The aim is to find the pressure at which AlBPN (P3m1) has a band gap of 1.360 eV, within 0.009 eV. Each run is an r2SCAN calculation in Quantum ESPRESSO. Structure relaxation was done separately, with PBEsol, before these calculations. Calculations are limited to 0, 2, 4 and 8 GPa.

Run 1, at 0 GPa: 1.535 eV. Because the first run sat at the edge of the range and its value was too high, the search can only move in one direction. 2 GPa is next and yields 1.488 eV.

From the last two runs, a linear estimate gives roughly 7.4 GPa. The closest setting that can be used is 8 GPa. It yields 1.356 eV. That meets the target of 1.360 eV. Search complete.